For ZnHgTeSe (R3m), we search for the biaxial strain in the (0001) plane that brings the volume per atom to 30.79 Å³ within 0.10 Å³. Each run is a PBE calculation in VASP. We can run the calculation at -1.2, 0, +1.2 and +2.4 %, and at no other setting.

At 0 %, the first calculation gives 30.04 Å³. The result so far is too low, and stretching a crystal usually gives it more volume. On that basis the search continues with +1.2 %, which returns 30.52 Å³. From the last two runs, a linear estimate gives about +1.9 %. At +2.4 %, the nearest available setting, the result is 31.00 Å³. Between the neighbouring settings +1.2 % and +2.4 % the result crosses the target of 30.79 Å³, but neither run is within the tolerance. We therefore report the closer one, +2.4 %, with 31.00 Å³. A straight line through the two results suggests the target lies at about +1.9 %.